The task is to determine the biaxial strain in the (010) plane that brings the effective electron mass of WMo3Te4Se4 (Imm2) to 0.589 mₑ ± 0.006 mₑ, by calculations with PBE in CP2K 2026.2. The geometries come from an earlier relaxation with rVV10. Calculations are available only at 0, +0.75, +1.5 and +2.25 %.

Starting at 0 %, the calculation returns 0.569 mₑ. A value too low at the extreme setting leaves settings on one side only. Of these, +1.5 % comes next. Its result is 0.641 mₑ. A linear estimate from the last two results puts the target near +0.42 %. The closest setting available, +0.75 %, gives 0.601 mₑ. No available setting reaches the target of 0.589 mₑ within the tolerance. It lies between the results for the neighbouring settings 0 % and +0.75 %. The closer of these is +0.75 %, which gives 0.601 mₑ. By linear interpolation, the target would be reached at about +0.47 %.